Screening crystals that contain aluminium by effective hole mass

We look for an effective hole mass of 0.673 mₑ, within 0.050 mₑ, among 13 crystals that contain aluminium. One crystal is calculated at a time. The method is r2SCAN+rVV10, and the program is VASP. The following values of the band gap were calculated earlier. There is one per candidate.

| candidate | structure | band gap (eV) |
|---|---|---|
| LaScAl2O6 | P-3m1 | 4.0 |
| Al5GaN6 | P31m | 4.4 |
| K2Al2Sb2O7 | P-3m1 | 3.7 |
| AlB2SbN2 | Cm | 0.5 |
| YAlO3 | P3m1 | 3.6 |
| AlB2PN2 | I-4m2 | 1.4 |
| ScAlO3 | cubic perovskite | 1.8 |
| AlHO2 | Pmn2_1 | 7.0 |
| AlB2N3 | Fmm2 | 3.4 |
| Al4C3 | R-3m | 1.7 |
| Al2Si2TeS | P2/m | 1.3 |
| Sc2AlN3 | Immm | 0.9 |
| Al2B4As3N3 | Amm2 | 0.8 |

Earlier results for crystals that contain aluminium show a trend. Those with a larger band gap mostly have a larger effective hole mass. This trend guides the choice of candidates.

1. The search starts with LaScAl2O6. The result is 1.694 mₑ.
2. The value exceeds the target. The search moves to a smaller band gap. Al2Si2TeS has 1.3 eV and gives 0.427 mₑ.
3. From a straight line through the last two results, the band gap should be about 1.8 eV. ScAlO3, with 1.8 eV, is the nearest one left. It gives 0.653 mₑ.

This crystal is the one that was searched for.